Identification of a crystal with a specified maximum zone-centre phonon frequency without LO shift among crystals of space group I4mm

From a set of 11 crystals of space group I4mm, a crystal with a maximum zone-centre phonon frequency without LO shift of 867.58 cm⁻¹, allowing a deviation of 30.00 cm⁻¹, is to be found. Each candidate is calculated individually in VASP at the LDA level.

Below, each candidate is listed with its mean nearest-neighbour distance from earlier calculations.

```
candidate	mean nearest-neighbour distance (Å)
CaFe2AsP	2.3526
ZrTiCd2S2O4	2.1128
Cs2ZrI5Br	3.0203
ZrTiPb2O6	2.0409
ZrTiSn2S2O4	2.1289
MoSiGe	2.6041
Ca2ZrTiS2O4	2.0996
ZrTiGe2O6	1.9408
ZrTiPb2S2O4	2.1510
Cs2SnI5Br	3.0431
W3MoO12	1.8232
```

For crystals of space group I4mm, it is known from earlier results that a larger mean nearest-neighbour distance is mostly accompanied by a lower maximum zone-centre phonon frequency without LO shift. This trend is used to select the next candidate.

As the first candidate, MoSiGe is calculated, and its maximum zone-centre phonon frequency without LO shift comes out as 364.16 cm⁻¹.

The last result falls short of the target. A candidate with a smaller mean nearest-neighbour distance is therefore calculated: ZrTiGe2O6 (1.9408 Å), which yields 856.05 cm⁻¹.

The target is thereby met within the tolerance, and this crystal is taken as the one looked for.